Problem: find the biaxial strain in the (11-20) plane at which the minimum direct gap of GaAlN2 (P3m1) reaches 4.549 eV within 0.010 eV. The minimum direct gap is calculated with G0W0@PBE in VASP. The atomic positions and cell shapes come from an earlier relaxation with r2SCAN. Runs can be performed at -3, -2, -1 and 0 %, and at no other setting.

The search begins at 0 %, where the value obtained is 4.323 eV. An extreme setting was used first and gave a value below the target. The search is thus confined to the settings on the opposite side, of which -1 % is taken next. It yields 4.410 eV. Assuming a straight line through the last two results, the target lies near -2.6 %. The run is made at the closest available setting, -3 %, and gives 4.543 eV. The result lies within the tolerance, so the search ends here.